Goal: find the biaxial strain in the (001) plane at which K2NaGaAs2 (Ibam) has a band gap of 1.01 eV, within 0.01 eV. We use PBEsol calculations in SIESTA 5.4.2. The data set covers -3, -2, -1 and 0 % and no other settings.

Run 1 is at -1 %. The result is 0.97 eV. Too low. A single run gives no direction, so we try 0 %. The result is 0.93 eV. By a straight line through the last two points, the target lies at about -2.0 %. Nearest setting: -2 %. Result: 1.02 eV. That is within the tolerance. In total the search took three runs.